# Determination of the biaxial strain in the (001) plane at which NbCd (Pmma) attains a prescribed mean nearest-neighbour distance

Calculations with PBEsol, performed in VASP, are used to find the biaxial strain in the (001) plane that brings the mean nearest-neighbour distance of NbCd (Pmma) to 2.805 Å within 0.002 Å. Runs can be carried out at -0.5, 0, +0.5 and +1 % and at no other settings.

A first run at -0.5 % gives 2.785 Å. The last value was found to be too low. This points to the side of 0 %, because stretching a crystal usually moves its atoms apart, and a value of 2.794 Å was obtained with that setting. A linear estimate from the last two runs places the target at about +0.61 %. The calculation is therefore performed at +0.5 %, the closest available setting, and yields 2.806 Å. The result therefore agrees with the target of 2.805 Å within the tolerance, so no further runs were made. In total, three runs were required.